The volume per atom of Ge5C7 (P3m1) is to be brought to 11.18 Å³, within 0.02 Å³, by adjusting the pressure. Each setting is calculated with GFN1-xTB using tblite 0.8.0. Calculations are available only at the following settings: 0, 1, 2 and 4 GPa.

The first run, at 0 GPa, gives 11.64 Å³. As the result to date is too high, and because pressure lowers the volume per atom, the search moves to 2 GPa. This gives 11.37 Å³. Drawing a straight line through the last two results gives about 3.4 GPa for the target. The run is made at 4 GPa, the nearest available setting, and yields 11.18 Å³. That is close enough to 11.18 Å³, and no further runs are made. In total three runs were needed.

All of the runs mentioned so far are collected below, in the sequence in which they were made.

\begin{tabular}{lr}
\hline
pressure (GPa) & volume per atom (Å³) \\
\hline
0 & 11.64 \\
2 & 11.37 \\
4 & 11.18 \\
\hline
\end{tabular}